Biaxial strain in the (001) plane as a handle on the volume per atom of CdTe (zinc blende)

In this exercise, the biaxial strain in the (001) plane is varied until the volume per atom of CdTe (zinc blende) lies within 0.020 Å³ of 34.314 Å³. The volume per atom is calculated with PBEsol in VASP. For this exercise, the available settings are limited to 0, +0.5, +1 and +1.5 %.

A first calculation at 0 % yields 34.216 Å³.

So far the result is too low, and it is known that stretching a crystal usually gives it more volume. The search therefore continues with +0.5 % and obtains 34.326 Å³.

That is close enough to 34.314 Å³ to lie within the tolerance, so the search stops after two runs.

For exactly 34.314 Å³, interpolation between the runs gives a setting of about +0.445 %.